# Band gap of ScIn3O6 (R3) and the biaxial strain in the (0001) plane required for a given value

Calculations with PBEsol in SIESTA 5.4.2 are carried out at several values of the biaxial strain in the (0001) plane until the band gap of ScIn3O6 (R3) lies within 0.01 eV of 1.99 eV. Structural relaxation had been carried out earlier with PBE. The settings open to calculation are restricted to -3, -2, -1 and 0 %.

A first run at 0 % gives 1.88 eV.

The search began at the end of the range. That first value was too low. So the remaining settings all lie on one side. Next comes -2 %, which gives 1.99 eV.

This falls within the tolerance of the target, so the search ends.